The task is to identify, among 11 crystals that contain zirconium, a crystal whose effective hole mass equals 1.9 mₑ within 0.1 mₑ. Calculations are performed with PBEsol in CP2K for one candidate at a time. The structures used here were not relaxed in the present calculations but had previously been relaxed with PBE.

For each candidate, the band gap is already known from previous calculations, as the table shows.

```json
[
  {"candidate": "ZrHfSn2Pb4O12 (Amm2)", "band gap (eV)": 1.9},
  {"candidate": "ZrHfSi2O8 (Pm)", "band gap (eV)": 4.1},
  {"candidate": "PbZrO3 (I4/m)", "band gap (eV)": 2.3},
  {"candidate": "Zr2TiSiO8 (Cmmm)", "band gap (eV)": 1.5},
  {"candidate": "ZrTiSiSnO8 (I-4m2)", "band gap (eV)": 2.4},
  {"candidate": "SrZrO3 (I4/mcm)", "band gap (eV)": 3.6},
  {"candidate": "Ba3ZrSnPbO9 (Amm2)", "band gap (eV)": 0.7},
  {"candidate": "ZrTiPb2O6 (P4/mmm)", "band gap (eV)": 2.1},
  {"candidate": "ZrTi2Pb3O9 (Cmm2)", "band gap (eV)": 2.0},
  {"candidate": "ZrHfTiGeO8 (I-4)", "band gap (eV)": 3.2},
  {"candidate": "Zr2Sn3O10 (Cmmm)", "band gap (eV)": 2.0}
]
```

Among crystals that contain zirconium, a larger band gap has in earlier results mostly gone together with a larger effective hole mass. The search uses this to decide which candidate to try. The first candidate is Ba3ZrSnPbO9, for which the effective hole mass comes out as 1.1 mₑ. To raise the value toward the target, a crystal with a larger band gap is chosen next: Zr2TiSiO8, at 1.5 eV, which gives 2.0 mₑ. Since the value falls inside the tolerance, the search ends here with this crystal as the one sought.